Using MACE-MPA-0 in MACE 0.3.16, I calculate the transverse speed of sound of 13 crystals of space group P-43m that contain sulfur one at a time until one reaches 1.678 km/s within 0.060 km/s.

The mean atomic mass of all candidates is known beforehand. It is given in the following table.

```
candidate	mean atomic mass (u)
Be3CuS4	27.35
Rb4VS4	57.89
ZnCd3S4	66.36
TaAu3S4	112.51
K4SeS4	40.40
NaLi4Ag3S4	41.88
Na3TaS4	47.27
NbAg3S4	68.09
Li3NbS4	30.25
NbCu3S4	51.47
Cu3SbS4	55.08
Zn4SeS3	54.58
Cu3BiS4	65.98
```

The choice follows what earlier results show for crystals of space group P-43m that contain sulfur, namely that the transverse speed of sound tends to fall as the mean atomic mass rises.

First I calculate Zn4SeS3 and get 2.628 km/s. Too high, so I move to a higher mean atomic mass and pick NbAg3S4 (68.09 u). The result is 1.674 km/s. The result lies within the tolerance, so this crystal is the one sought.